Volume per atom of TaInO4 (P2/c) as a function of strain along [100] under uniaxial stress

For TaInO4 (P2/c), we searched for the strain along [100] under uniaxial stress at which the volume per atom equals 12.373 Å³ to within 0.005 Å³, using LAK as implemented in VASP 6.6.1. Only the settings -3, -2, -1 and 0 % are accessible in these calculations.

The first run, at 0 %, gives 12.406 Å³. Our value is too high. We know that stretching a crystal usually gives it more volume, so the next setting to try is −2 %, and it yields 12.338 Å³. A straight line through the last two runs reaches the target at about −1.0 %. The nearest available setting is −1 %, which gives 12.370 Å³. This is within the tolerance, so the search is complete.